To find out which strain along [110] under uniaxial stress gives TaMoC2 (P4/mmm) a uniaxial stress of 11.80 GPa, within 1.00 GPa, we carry out a series of r2SCAN+D3(BJ) calculations in the unnamed plane-wave code. Calculations are available only at the following settings: -2, -1, +1 and +2 %.

A first calculation at +1 % yields 6.50 GPa. The value so far is too low. Since more stretching needs more tensile stress, the next setting to try is +2 %, which gives 12.31 GPa. This is within the tolerance, so the search ends here after two runs. If exactly 11.80 GPa is wanted, interpolation between the runs suggests about +1.91 %.